**Setting the transverse strain of Ba2ZrTiO6 (P4/mmm) by varying the strain along [110] under uniaxial stress**

Which strain along [110] under uniaxial stress gives Ba2ZrTiO6 (P4/mmm) a transverse strain of -0.173 %, allowing 0.040 %? The answer comes from calculations with SevenNet-l3i5, run in SevenNet. Runs can only be done at -1.6, -0.8, +0.8 and +1.6 %. Nothing in between is available.

We start at +1.6 % and obtain -0.386 %.

The value so far is too low. Since a crystal that is stretched in one direction usually shrinks across it, the next run moves to +0.8 %, which gives -0.196 %.

This meets the tolerance, which ends the search after two runs.